### Screening crystals that contain boron by minimum direct gap

The question was which of 12 crystals that contain boron has a minimum direct gap of 4.6 eV, within 0.2 eV. I calculated the minimum direct gap one candidate at a time with PBE in the unnamed code. For each candidate, the formation energy is known from previous calculations:

```
candidate,formation energy (eV/atom)
B2SbAs (P-4m2),0.23
RbBe2BO3F2 (R32),-2.83
AlIn2BN4 (Cm),-0.11
BN (wurtzite),-1.16
ScBO3 (R-3c),-3.01
B2PN (P-4m2),-0.27
Ca3BAsO3 (P6_3/mmc),-2.39
Sc3BN4 (Cmc2_1),-1.32
BAsO4 (I-4),-1.67
Al2InBN4 (P3m1),-0.56
ScB3O6 (C2),-2.69
Sc2Al3BN6 (Cm),-1.16
```

The guide here was a trend from earlier results for crystals that contain boron, in which a higher formation energy mostly comes with a smaller minimum direct gap.

The first candidate was RbBe2BO3F2, and its minimum direct gap came out as 5.9 eV. The value was above the target. Going to a higher formation energy meant Ca3BAsO3, at -2.39 eV/atom, which gave 2.2 eV. Drawing a straight line through the last two points suggests a formation energy of roughly -2.68 eV/atom. The closest remaining candidate is ScB3O6, at -2.69 eV/atom, which gave 4.5 eV. This one fits, and the search ended after three runs.